Goal: find the pressure at which the minimum direct gap of Si3N4 (I-43d) reaches 5.749 eV, within 0.010 eV. Calculated with HSE06@PBE in GPAW. Before these runs, all structures were relaxed with PBE. We can compute at 0, 5, 10, 15 and 20 GPa and at no other settings.

Run 1, at 0 GPa, gives 5.678 eV. The first run used the setting at one end of the range. Its value was too low. Only settings on one side are left, so 5 GPa is next. It gives 5.752 eV. Close enough to 5.749 eV. Search done after two runs. For exactly 5.749 eV, interpolation gives about 4.80 GPa.